**Surface energy search among films with (010) faces**

Task: find which of 8 films with (010) faces has a surface energy of 1.04 J/m², within 0.08 J/m². Surface energy calculated one candidate at a time with optB88-vdW in CP2K.

From earlier calculations, mean nearest-neighbour distance is already available for each candidate:

```
candidate         crystal structure    film  mean nearest-neighbour distance (Å)
CsI3(010)                      Pnma  10.2 Å                                3.207
Sc2GeTe2Se2(010)               Imm2   8.7 Å                                2.688
Nb2AsP(010)                    Imm2   5.1 Å                                2.539
PtI2(010)                    P2_1/c  12.8 Å                                2.649
RbAuI3(010)                    C2/m  11.8 Å                                2.897
Al4SbAs2P(010)                   Cm   6.1 Å                                2.447
YIrC2(010)                     Amm2  11.6 Å                                1.846
TiGe2(010)                     Fddd  10.7 Å                                2.640
```

For films with (010) faces, earlier results give a trend: where the mean nearest-neighbour distance is larger, the surface energy is mostly lower. The choice of candidates follows this.

1. Start with CsI3(010): 0.17 J/m².
2. This is too low, so the next candidate has a smaller mean nearest-neighbour distance: Sc2GeTe2Se2(010), with 2.688 Å. It gives 0.41 J/m².
3. Below target, so smaller mean nearest-neighbour distance next: Al4SbAs2P(010), mean nearest-neighbour distance 2.447 Å, gives 0.88 J/m².
4. To bring the result up, YIrC2(010) is calculated next, with a smaller mean nearest-neighbour distance of 1.846 Å. It gives 2.24 J/m².

Search closed without a match. From the results so far and the rule guiding the search, the wanted crystal should have a mean nearest-neighbour distance between 1.846 Å and 2.447 Å. None of the untried candidates falls in that range. Closest result: Al4SbAs2P(010), at 0.88 J/m². Stopped after four runs.